Calculations with PET-MAD-S 1.6 in UPET 0.3.1 are used to answer one question: at which strain along [001] under uniaxial stress does Ti4C3N (Pm-3m) reach a volume per atom of 9.96 Å³, within 0.01 Å³? Not every setting can be computed. The runs are limited to -1.5, 0, +1.5 and +3 %.

Our first run is at 0 %. It yields 10.05 Å³. Here the result is too high. Since stretching a crystal usually gives it more volume, we can tell where to look rather than guess. The next run uses -1.5 %, and it yields 9.96 Å³. We are now within the tolerance, and the search is complete.